Which of 11 crystals of space group P4mm has a formation energy of 0.4008 eV/atom, within 0.0400 eV/atom? I calculated the formation energy for one candidate at a time, using PBEsol in VASP 6.6.1. Each candidate's mean atomic mass is known beforehand and listed here.

| candidate | mean atomic mass (u) |
|---|---|
| Sr2ZrTiO6 | 41.03 |
| NaLiAu2Se2 | 96.97 |
| MnFeNi9Pd | 62.12 |
| TiNbCr2C2 | 44.80 |
| TaCo3Ru3Mo | 94.61 |
| TiTaV2Ge2 | 79.33 |
| AlAg2Pt2As | 117.97 |
| Al2CuRu | 54.64 |
| In3Cu3Bi2N2 | 98.11 |
| CrInCuRu | 82.86 |
| TiCoIr2 | 122.81 |

For crystals of space group P4mm, earlier results show a higher formation energy mostly in those with a higher mean atomic mass. The search follows this.

The first candidate is TiNbCr2C2, with a formation energy of -0.5216 eV/atom. Below the target. MnFeNi9Pd has a higher mean atomic mass, 62.12 u, and gives -0.0429 eV/atom. The linear estimate from the last two results is a mean atomic mass of about 78.17 u. The closest remaining candidate is TiTaV2Ge2, at 79.33 u, giving -0.5347 eV/atom. Contrary to expectation from mean atomic mass, the result for TiTaV2Ge2 lies further from the target. The search continues with another candidate. Since the value is too low, the next choice is In3Cu3Bi2N2, whose mean atomic mass is higher at 98.11 u. The result is 0.3792 eV/atom. This crystal is the one being sought, so the search ends after four runs.